A worked example: setting the lattice parameter b of VMoSn2Se8 (P2/m) through the pressure

Our question concerns VMoSn2Se8 (P2/m): for which pressure is its lattice parameter b equal to 3.49 Å, within a tolerance of 0.01 Å? We answer it by calculation, using VASP 6.6.1 with rev-vdW-DF2. The available settings are limited to 0, 2, 4 and 6 GPa, and the answer must be sought among these.

We begin at 0 GPa and obtain 3.56 Å. The current value is too high. From physics we expect the following: pressure usually shortens the lattice parameters. Following this, we continue with 2 GPa and obtain 3.52 Å. If we draw a straight line through the last two runs, it meets the target at roughly 3.5 GPa. We therefore take the nearest available setting, 4 GPa, and obtain 3.49 Å. This is within the tolerance of the target, so the search ends here after three runs.